Suppose we need the volume per atom of Mn3Ir (P6_3/mmc) to be 11.15 Å³, to within 0.01 Å³. At which strain along [1-100] under uniaxial stress does that happen? Calculations with PET-OMAD-S in UPET can tell us. In this tutorial, the only settings we can run are -2.25, -1.5, -0.75 and 0 %.

At 0 %, the first run comes out at 11.25 Å³. So far the value is too high. Since stretching a crystal usually gives it more volume, the next setting should lie on the side this points to, so we try −0.75 %. It gives 11.21 Å³. We are moving the right way but have not arrived. A run further on, at −1.5 %, gives 11.18 Å³. A straight line through the last two runs reaches the target at about −2.25 %. The nearest available setting is −2.25 %, which gives 11.14 Å³. Here the result matches the target of 11.15 Å³ within the tolerance, and the search ends.